We want the pressure at which HfTiO4 (Pmn2_1) has a lattice parameter a of 3.102 Å, to within 0.001 Å, and we find it with PET-MAD-S 1.6 calculations in UPET 0.3.1. Results can be obtained for 0, 2, 4 and 6 GPa and nothing in between.

The search opens at 0 GPa, with a result of 3.108 Å. Physics gives a clear hint here, since pressure usually shortens the lattice parameters. As the value so far is too high, the next step is 2 GPa, which yields 3.102 Å. With this result inside the tolerance, the search is complete after two runs.